The question here is at which biaxial strain in the (100) plane the minimum direct gap of Al2Cu2TeS3 (C2) reaches 2.892 eV, within 0.006 eV. We answer it with calculations using DSH in VASP 6.6.1. The structures used here are not relaxed with the same method. They were relaxed earlier with r2SCAN. Calculations are available only at the following settings: 0, +0.75, +1.5 and +2.25 %.

We start at 0 %, which gives 2.943 eV. With the first run at the edge of the range and its value too high, there is just one direction left. We continue with +0.75 % and obtain 2.913 eV. A straight line through the last two runs reaches the target at about +1.27 %. The nearest setting available is +1.5 %, which gives 2.881 eV. Neither +0.75 % nor +1.5 %, which are adjacent settings, gives a result within the tolerance, although 2.892 eV falls between their results. Of the two, +1.5 % is closer, with 2.881 eV. A linear estimate places the crossing at about +1.24 %.

The following table gathers the runs discussed above and keeps the order in which they were made.

\begin{tabular}{lr}
\hline
strain (\%) & minimum direct gap (eV) \\
\hline
0 & 2.943 \\
0.75 & 2.913 \\
1.5 & 2.881 \\
\hline
\end{tabular}